Screening crystals of space group Pm that contain sulfur for a given band gap

Aim: among 11 crystals of space group Pm that contain sulfur, find one with a band gap of 0.547 eV (tolerance 0.040 eV). Each candidate is calculated in turn with HSE06+D3, using VASP.

Candidates with their known mean atomic mass:

```
candidate    mean atomic mass (u)
Al2Bi2Te3S3                  95.1
ZrTiS6                       41.4
InSbS                        89.5
HfTiS6                       52.3
Mo2SeS3                      61.2
Ga4Se3S                      68.5
Ga2Bi2Te3S3                 103.6
In2Bi2Te3S3                 112.7
Bi2Sb2Te3S3                 114.0
Y2Bi2Te3S3                  107.5
In2Sb2SeS                    97.4
```

For crystals of space group Pm that contain sulfur, a higher mean atomic mass has mostly gone with a smaller band gap in earlier results. This guides the choice here.

1. First candidate: Y2Bi2Te3S3, band gap 1.161 eV.
2. Since the last result is too high, tried Bi2Sb2Te3S3 (a higher mean atomic mass, 114.0 u) and got 0.569 eV.

This crystal meets the target of 0.547 eV. Search ended after two runs.